Calculations with PBEsol in GPAW were used to determine at which share of In replaced by Ga the lattice parameter a of In2SeS (single layer) came to 3.82 Å, within 0.01 Å. Runs could be performed only at 0, 33.3, 66.7, 83.3 and 100 %.

A first run was made at 66.7 % and gave 3.75 Å. The value lay below the target, but one run did not indicate the direction of change. A second run at 83.3 % gave 3.71 Å.

A linear estimate from the last two runs put the target at about 38 %, so the next run was made at the nearest available setting, 33.3 %. It gave 3.82 Å. The run at 33.3 % gave 3.82 Å, which met the target of 3.82 Å after three runs in all.